# Finding the share of Al replaced by Sc that gives AlN (wurtzite) a set lattice parameter a

The share of Al replaced by Sc is sought at which the lattice parameter a of AlN (wurtzite) comes to 3.41 Å (tolerance 0.03 Å). Method: PBEsol in VASP. The available settings are 0, 33.3, 50, 83.3 and 100 %, and no others.

The run at 0 % comes out at 3.11 Å.

With the extreme setting the value is too low, which leaves settings on one side only. 50 % comes next and gives 3.42 Å. The target of 3.41 Å is met within the tolerance, and the search stops here.